**Candidate search for a specified work function among films that contain antimony**

Among 12 films that contain antimony, a crystal with a work function of 3.684 eV, within 0.080 eV, was sought. Candidates were calculated one after another using r2SCAN+rVV10 in the unnamed plane-wave code. The following values of mean nearest-neighbour distance, one per candidate, came from earlier calculations.

| candidate | crystal structure | film | mean nearest-neighbour distance (Å) |
|---|---|---|---|
| YPtSb(110) | half-Heusler | 9.2 Å | 2.7487 |
| Cu3SbTe4(100) | I-42m | 15.1 Å | 2.5526 |
| In2AuSb3(010) | Imm2 | 14.0 Å | 2.7246 |
| SbO2(001) | C2/c | 9.2 Å | 1.9553 |
| Rb2SbCl6(111) | Fm-3m | 11.7 Å | 2.7245 |
| BaSrCa2Sb2O(100) | I4mm | 7.2 Å | 2.7617 |
| Th2BiSb(001) | – | 13 Å, Bi at the surface | 3.1668 |
| InCu2Sb(11-20) | P-6m2 | 10.5 Å | 2.5656 |
| ThSb(001) | – | 13 Å, Sb at the surface | 3.1530 |
| Sr2Ca2BiSbO(100) | I4mm | 7.1 Å | 2.7343 |
| Th2SbAs(001) | – | 13 Å, As at the surface | 3.0525 |
| Ca3Ag3SbAs2(10-10) | P-62m | 12.5 Å | 2.7854 |

Among films that contain antimony, a larger mean nearest-neighbour distance had mostly gone with a smaller work function in earlier results, and the choice was guided by this.

For the first candidate, Ca3Ag3SbAs2(10-10), the calculated work function was 2.330 eV. To bring the value up toward the target, Cu3SbTe4(100) was taken next for its smaller mean nearest-neighbour distance of 2.5526 Å. The result was 5.102 eV. A straight line through the last two results gave about 2.6717 Å for the mean nearest-neighbour distance at the target. The candidate left closest to this was Rb2SbCl6(111), at 2.7245 Å, and it gave 5.218 eV. The result for Rb2SbCl6(111) did not follow the rule of thumb and moved away from the target. Mean nearest-neighbour distance was evidently not all that mattered, and further candidates were calculated. To bring the value down toward the target, BaSrCa2Sb2O(100) was taken next for its larger mean nearest-neighbour distance of 2.7617 Å. The result was 3.249 eV. The value was too low. The search moved to a smaller mean nearest-neighbour distance with In2AuSb3(010) (2.7246 Å), which gave 4.821 eV. The value was too high. The search moved to a larger mean nearest-neighbour distance with YPtSb(110) (2.7487 Å), which gave 3.618 eV. This crystal was within the tolerance of the target, and the search ended after six runs.